We search 15 films with (110) faces for an ionisation energy of 5.415 eV, within 0.100 eV, calculating one candidate at a time with SCAN in VASP 6.6.1. The structures used here had been relaxed with PBEsol in a previous step.

Values of the band gap for all candidates were available from earlier calculations and are collected below.

| candidate | crystal structure | film | band gap (eV) |
|---|---|---|---|
| CsI(110) | rock salt | 5.4 Å | 4.49 |
| BAs(110) | zinc blende | 21.9 Å | 0.51 |
| Zn5Te2S3(110) | – | 10 Å, Te at the surface | 1.51 |
| NaBS2(110) | P2_1/c | 8.5 Å | 2.39 |
| ZnS(110) | – | 10 Å, S at the surface | 2.96 |
| ScAlGaN3(110) | I4mm | 8.6 Å | 1.91 |
| InSb(110) | zinc blende | 13.9 Å | 0.58 |
| AlN(110) | rock salt | 5.7 Å | 1.12 |
| CsBr(110) | CsCl type | 15.0 Å | 4.73 |
| Ga2Cu2Te3S(110) | – | 8 Å, S at the surface | 1.10 |
| Hg5Te3Se2(110) | – | 12 Å, Se at the surface | 0.21 |
| SiGeO4(110) | I4_1md | 8.6 Å | 3.60 |
| GaCuTe2(110) | – | 8 Å, Te at the surface | 0.94 |
| Y2ScInN4(110) | P4mm | 7.1 Å | 1.31 |
| Sc4AlN5(110) | C2/m | 8.8 Å | 1.00 |

Earlier results for films with (110) faces show that those with a larger band gap mostly have a higher ionisation energy. This trend guides the choice of candidates.

The search begins with AlN(110). Its ionisation energy is 4.795 eV. Being below the target, this calls for a larger band gap. ScAlGaN3(110), at 1.91 eV, gives 4.274 eV. Against the rule of thumb, the value for ScAlGaN3(110) departs from the target. The band gap is therefore only a partial guide, and the search continues. Being below the target, this calls for a larger band gap. ZnS(110), at 2.96 eV, gives 6.304 eV. Joining the last two results by a straight line gives about 2.50 eV as the band gap for the target. NaBS2(110), with 2.39 eV, is nearest among those left and gives 5.319 eV. The crystal matches the target value 5.415 eV within the tolerance, which ends the search.